# Pressure required for a target volume per atom of Fe3Co2Cu7 (P-4m2)

Target: a volume per atom of 11.14 Å³ for Fe3Co2Cu7 (P-4m2), within 0.06 Å³, set by pressure. Runs use EAM in LAMMPS. Runs can be performed at 0, 4, 8 and 16 GPa and at no other setting.

First run: 0 GPa, with 11.78 Å³. So far the value is too high, and pressure lowers the volume per atom. This points to 4 GPa, which gives 11.44 Å³. By a straight line through the last two results, the target lies at about 7.5 GPa. Run at the nearest setting, 8 GPa: 11.14 Å³. The target 11.14 Å³ is met within the tolerance, which ends the search after three runs.